We ask at which biaxial strain in the (0001) plane the volume per atom of AuPd (R-3m) reaches 15.78 Å³, within 0.01 Å³. We answer this with EAM calculations in LAMMPS. Calculations are available only at -0.5, 0, +0.5 and +1 %.

At 0 %, the first calculation yields 15.84 Å³.

The result to date is too high. The next step follows from the fact that stretching a crystal usually gives it more volume. Setting -0.5 % gives 15.78 Å³.

It matches 15.78 Å³ within the tolerance. The search ends after two runs.